# The share of Se replaced by Te at which Bi2SeO2 (I4/mmm) reaches a given volume per atom

The runs below search for the share of Se replaced by Te that gives Bi2SeO2 (I4/mmm) a volume per atom of 18.20 Å³, allowing 0.08 Å³ either way. They were done with PBEsol in the unnamed code. The data set contains runs for 0, 25, 50, 75 and 100 %, and for no other settings.

The first setting tried is 100 %, and the result is 19.88 Å³. The first run used a setting at one end of the available range, and its value came out too high. Only settings on one side of it remain, so the next run uses 75 %. It gives 19.48 Å³. The result came closer to the target but did not reach it, so the search continues to 50 %. There the result is 19.09 Å³. Since the last step did not go far enough, 0 % is tried next, and it gives 18.22 Å³. The result is within the tolerance, so the search stops here.